I look for the biaxial strain in the (001) plane that gives V3Si (Pm-3n) a mean nearest-neighbour distance of 2.4004 Å, within 0.0010 Å. Method: SevenNet-0, run in SevenNet 0.13.0. Only 0, +0.5, +1 and +1.5 % can be computed, so I stay with those.

At 0 % the result is 2.4235 Å. I started at one end of the available settings and the value was too high. Every remaining setting lies on one side. With +0.5 % the value is 2.4132 Å. Drawing a straight line through the last two results, I expect the target at about +1.12 %. At +1 %, the nearest setting, the result is 2.4034 Å. Closer, not there yet. I continue to +1.5 % and get 2.3977 Å. The results for +1 % and +1.5 % lie on either side of 2.4004 Å, and these two settings are neighbours. Both are outside the tolerance, so the search stops here. +1.5 % comes closest, with 2.3977 Å. A linear estimate gives +1.26 % for the target.